The task: find the strain along [110] under uniaxial stress at which BeO (P4_2/mnm) has a uniaxial stress of 5.00 GPa, within 0.70 GPa. We use PET-MAD-S 1.6 in UPET 0.3.1 for each run. The calculations can be done at -2, -1, +1 and +2 %. No other settings are available.

We start at +2 %. The result is 6.85 GPa. With the value too high, we look to what we know: more stretching needs more tensile stress. This points to +1 %, which gives 3.46 GPa. Neither +1 % nor +2 % gives a result within the tolerance. These two settings sit next to each other, and 5.00 GPa lies between what they give. So there is no setting left to try. The nearest result comes from +1 %: 3.46 GPa. Joining the two results with a straight line gives about +1.5 % for the target.